Which strain along [0001] under uniaxial stress gives V2GaN (P6_3/mmc) a uniaxial stress of 3.6 GPa, to within 0.4 GPa? Calculations with PBE in VASP are used to find out. Consider only -2, -1, +1 and +2 %, since runs at any other setting are not possible here.

We begin at +1 % and obtain 1.9 GPa. The current result is too low. It is known that more stretching needs more tensile stress. The search therefore moves to +2 %, which gives 3.7 GPa. This lies within the tolerance, and the search ends. The exact value 3.6 GPa corresponds, by interpolation between runs, to about +1.94 %.